### Search over the share of O replaced by N for a target lattice parameter c of SiGeO4 (P-42_1m)

For SiGeO4 (P-42_1m), the share of O replaced by N was varied to bring the lattice parameter c to 5.6104 Å, within 0.0006 Å. Each run was a MACE-MPA-0 calculation in MACE. Calculations could be done only for the settings 0, 3.12, 6.25 and 12.5 %, and no values between or beyond these were available.

The search began at 6.25 %, with a result of 5.6210 Å. The value was above the target. Since one run could not show the direction, a second run was made at 12.5 %, which gave 5.6430 Å. From a straight line through the two most recent runs, the target lay at about 3.2 %. The next run was made at 3.12 %, the nearest available setting, and gave 5.6123 Å. Since the last step moved toward the target without reaching it, the next run was made further on, at 0 %, and gave 5.6092 Å. The search ended without a suitable setting. The target of 5.6104 Å lay between the results for 0 % and 3.12 %, which are neighbouring settings, but neither result was within the tolerance. The closer one was 0 %, with 5.6092 Å, and a straight line between the two results reached the target at about 1.2 %.

The following table summarises the runs described above in the order in which they were performed.

<table>
<tr><th>share replaced (%)</th><th>c (Å)</th></tr>
<tr><td>6.25</td><td>5.6210</td></tr>
<tr><td>12.5</td><td>5.6430</td></tr>
<tr><td>3.12</td><td>5.6123</td></tr>
<tr><td>0</td><td>5.6092</td></tr>
</table>